## Finding the share of O replaced by S that gives HfTi3O8 (Cmmm) the wanted volume per atom

I want to know at which share of O replaced by S the volume per atom of HfTi3O8 (Cmmm) comes to 13.17 Å³, within 0.50 Å³. To find out, I run PBE calculations in VASP 6.6.1. I can only run the calculation at the following settings: 0, 25, 50, 87.5 and 100 %.

I begin at 87.5 %, which gives 19.59 Å³. Since the result lies above the target and one run says nothing about the direction, I add a run at 100 %, which gives 20.57 Å³.

From the last two runs, a straight line suggests about 6 %. I take 0 %, the nearest available setting, which gives 11.18 Å³. If I draw a straight line through the last two results, it meets the target near 21 %. I run the closest available setting, 25 %, and obtain 13.04 Å³. This result lies within the tolerance of the target value, so no further run is needed.